## Search among crystals that contain germanium for a target mean nearest-neighbour distance

Which of 13 crystals that contain germanium has a mean nearest-neighbour distance of 2.39 Å, within 0.03 Å? The mean nearest-neighbour distance is calculated with PET-MAD-S 1.6 in UPET 0.3.1, one candidate at a time. The candidates and their known mean atomic masses:

```
candidate,structure,mean atomic mass (u)
Ge2Sb2Se5,Cm,87.1
Si5Ge3,Amm2,44.8
Ga5GeSn2,P3m1,82.3
Si4GeC5,I-4,24.5
TiGeO3,P4mm,33.7
ZrTiSi3Ge,C2,49.3
CaGe6N8,Imm2,39.2
Si2GeN4,Cc,26.4
TiGeO4,Pmmm,30.7
AlCuGeSe4,I-4,68.4
Ge3Sn,P3m1,84.1
W2MoSi3Ge3,Cm,85.1
Mg2GeO4,I-42d,26.5
```

Earlier results for crystals that contain germanium show that those with a higher mean atomic mass mostly have a larger mean nearest-neighbour distance. This guides the choice of candidates.

1. The first candidate is Mg2GeO4. Its mean nearest-neighbour distance comes out as 1.82 Å.
2. Since the value is below the target, the search moves to a higher mean atomic mass. Ga5GeSn2, at 82.3 u, yields 2.61 Å.
3. Fitting a straight line to the last two points places the target near a mean atomic mass of 66.8 u. AlCuGeSe4, with 68.4 u, is nearest among those left and yields 2.40 Å.

This crystal is the one sought, and the search stops after three runs.